Finding the pressure that gives Ti2PdPtSi4 (Pm) a chosen volume per atom

We want to find the pressure at which Ti2PdPtSi4 (Pm) has a volume per atom of 14.25 Å³, with a tolerance of 0.04 Å³. To do this, we run r2SCAN calculations in VASP at several settings. Keep in mind that the search is limited to the settings 0, 2.5, 5, 7.5 and 10 GPa, because runs can only be carried out at these.

To start, we try 7.5 GPa, which gives 14.07 Å³. The result so far is too low. Since pressure lowers the volume per atom, the next setting should lie on the side that corrects this, so we ran 5 GPa, which gave 14.27 Å³. This meets the target within the tolerance, and the search stops here. All together, two runs were made. For exactly 14.25 Å³, interpolation between the runs points to roughly 5.25 GPa.